Among 11 crystals that contain gallium, we seek one with an effective electron mass of 0.29 mₑ (within 0.02 mₑ). Candidates are calculated singly, with PBEsol in VASP, until one meets this.

Earlier calculations give the minimum direct gap for every candidate, as set out in the following table.

| candidate | minimum direct gap (eV) |
|---|---|
| Al3GaS6 (Cm) | 1.738 |
| Al4GaN5 (R3m) | 3.145 |
| Ga2TeSe2 (P1) | 1.066 |
| GaIn3P4 (P-43m) | 0.768 |
| Zn2AlGa3O8 (R-3m) | 2.917 |
| Y2Sc2GaN5 (C2/m) | 1.193 |
| YGaIn4N6 (P3) | 0.741 |
| Al4GaB7N12 (P3m1) | 2.732 |
| ZrGa2PbO6 (R32) | 2.597 |
| GaAl3N4 (P-4m2) | 3.240 |
| Ga5InAs4P2 (Pm) | 0.526 |

Among crystals that contain gallium, a larger minimum direct gap has mostly gone together with a larger effective electron mass in earlier results, and this is used to choose among the candidates.

First, YGaIn4N6 is calculated, giving 0.11 mₑ. That is too low, so the next candidate is a crystal with a larger minimum direct gap: Al3GaS6, whose minimum direct gap is 1.738 eV. It gives 0.46 mₑ. From the last two results, a straight line suggests a minimum direct gap of about 1.254 eV. The remaining candidate closest to this is Y2Sc2GaN5 (1.193 eV), giving 0.30 mₑ. This meets the target: Y2Sc2GaN5 gives 0.30 mₑ, found after three runs.